# Exercise: a search through crystals that contain zinc for a chosen formation energy

The task is to find, among 16 crystals that contain zinc, a crystal whose formation energy is -2.42 eV/atom within 0.09 eV/atom. We use r2SCAN in VASP 6.6.1 and calculate one candidate after the other. We start from the mean nearest-neighbour distance of each candidate, which earlier calculations provide. The values are collected below.

```
candidate           mean nearest-neighbour distance (Å)
Zn2Hg2SeS3 (R3m)                                   2.44
ZnCuSe2 (R3m)                                      2.40
Mg7Zn2CdSe4S6 (P1)                                 2.44
ZnSnTe2 (R-3m)                                     2.97
Zn3CdO4 (Amm2)                                     1.99
Zn3Al2S6 (R3)                                      2.26
Mg3Zn2Cd4Se9 (Cm)                                  2.53
ZnF2 (fluorite)                                    2.16
HfZnO3 (R3c)                                       2.00
ZnHgSeS (P3m1)                                     2.42
Zn3HgSe4 (P3m1)                                    2.48
ZnSnSbP (Pmm2)                                     2.51
CaZn2O3 (I4/mmm)                                   2.08
Mg3Zn2CdS6 (Pm)                                    2.39
Zn2Pd3 (I4/mmm)                                    2.59
TiZnGaIr (F-43m)                                   2.65
```

To choose the next candidate, we use a trend seen in earlier results for crystals that contain zinc: those with a larger mean nearest-neighbour distance mostly have a higher formation energy.

The first candidate is Mg3Zn2CdS6, and its formation energy comes out as -1.27 eV/atom.

Since we are above the target, we move to a smaller mean nearest-neighbour distance and try HfZnO3, with a mean nearest-neighbour distance of 2.00 Å. This gives -2.96 eV/atom.

Too low. Next is ZnF2, whose mean nearest-neighbour distance is larger, at 2.16 Å. Its result is -2.47 eV/atom.

That is close enough to the target of -2.42 eV/atom, so the search ends with this crystal after three runs.